Using the unnamed code with PBE, a series of runs for Zn3Hg2PbSe6 (Cm) was made to locate the share of Se replaced by As that gives a maximum gap near the Fermi level of 0.960 eV to within 0.010 eV. Only the settings 0, 5.56, 8.33 and 16.67 % were accessible in the calculations.

A value of 0.583 eV is obtained in the first run, at 16.67 %. At the outermost setting the value already fell short of the target, which leaves settings on one side only. Of these, 5.56 % is run next, with a result of 0.967 eV.

Since this is within the tolerance, no further runs are needed, and the search is complete after two runs. Between the runs, interpolation gives about 5.76 % as the setting for exactly 0.960 eV.